Finding the pressure that gives BeS (zinc blende) a chosen maximum zone-centre phonon frequency without LO shift

At what pressure does the maximum zone-centre phonon frequency without LO shift of BeS (zinc blende) come to 599.3 cm⁻¹, within 4.0 cm⁻¹? I answered this with PBEsol calculations in GPAW 26.7.0. It should be said that runs could only be carried out at 0, 3, 6, 9 and 12 GPa, and no intermediate settings were considered.

The first run, at 9 GPa, gives 645.3 cm⁻¹. As the value is too high and the right direction is not yet known, the next run was at 12 GPa. It gives 665.0 cm⁻¹. A straight line through the last two runs reaches the target at about 2.0 GPa. The nearest available setting is 3 GPa, which gives 601.9 cm⁻¹. This lies close enough to the target of 599.3 cm⁻¹, and the search was therefore stopped after three runs.